This search goes through 14 crystals that contain sulfur looking for a mean nearest-neighbour distance of 2.6506 Å, within 0.0500 Å. We run SevenNet-l3i5+D3(BJ) in SevenNet 0.13.0 on one candidate at a time. The mean atomic mass is already known for every candidate and is listed below.

```
candidate         structure  mean atomic mass (u)
Rb2S           antifluorite                  67.7
HfTiS4                 P2/m                  59.1
Mg2Zn2SeS3             P3m1                  44.3
In6Te4SeS                Cm                 109.2
WMo2Se2S4                Cm                  73.5
In4Te5S                  Cm                 112.9
Rb2S               P6_3/mmc                  67.7
AgBiSCl2               Cmcm                  84.0
AlInCu2S4               I-4                  49.6
Mo4Se7S                P3m1                  80.7
TiPtS4                 P2/m                  61.9
Cu3PS4               Pmn2_1                  43.7
MgZn2Hg2Te3S2            Pm                 100.3
Ti2SN2               Cmc2_1                  31.2
```

Among crystals that contain sulfur, a higher mean atomic mass has mostly gone with a larger mean nearest-neighbour distance in earlier results, so that is our guide here. We began with Mg2Zn2SeS3, whose mean nearest-neighbour distance comes out at 2.3944 Å. That is too low, so we moved to a crystal with a higher mean atomic mass: HfTiS4, at 59.1 u. It gives 2.4522 Å. The straight line through the last two results reaches the target at a mean atomic mass of about 109.9 u, so In6Te4SeS, with 109.2 u, is next. It comes out at 2.7642 Å. From the last two points, a straight line suggests a mean atomic mass of about 91.0 u. We picked AgBiSCl2, the closest remaining candidate at 84.0 u, and got 2.6571 Å. This is the one we were looking for, found after four runs.